This brief records a search among 10 crystals that contain platinum for a band gap on the k-point mesh of 1.3 eV (tolerance 0.1 eV). Each candidate is calculated in turn with VASP 6.6.1 at the PBE+U level. Zero stands for any gap under 0.1 eV.

The table below gives the known mean atomic mass for every candidate.

```
candidate             mean atomic mass (u)
FePtBO4 (Pnma)                        46.5
EuPt2SeS2 (P4_12_12)                 114.2
KFePtF5 (Imma)                        48.1
KCoPtF5 (Imma)                        48.5
GdPt3B (P6/mmm)                      150.7
Ca3VPtO6 (R-3c)                       42.0
GdPdPtAs2 (P4/nmm)                   121.7
Gd3Pt7B2 (R-3m)                      154.9
Ca7MnPt2O12 (R32)                     41.7
EuPt2As2 (P4/nmm)                    138.4
```

In earlier results for crystals that contain platinum, the mean atomic mass and the band gap on the k-point mesh mostly move in opposite directions, so that a higher mean atomic mass tends to accompany a smaller band gap on the k-point mesh. This informs the choice of candidate.

For the first candidate, GdPt3B, the band gap on the k-point mesh comes out as 0.0 eV. The value lies below the target. Moving to a lower mean atomic mass, the next choice is KCoPtF5 (mean atomic mass: 48.5 u), with the result 0.3 eV. Since the value falls short of the target, the next candidate has a lower mean atomic mass. This is Ca7MnPt2O12 (41.7 u), which yields 2.2 eV. From the last two results, a straight line indicates a mean atomic mass of roughly 44.9 u. FePtBO4, whose mean atomic mass of 46.5 u is nearest among those left, gives 1.1 eV. The last value being too low, Ca3VPtO6 follows, with a lower mean atomic mass of 42.0 u. It returns 1.3 eV. This is the crystal that was sought, and the search ends here.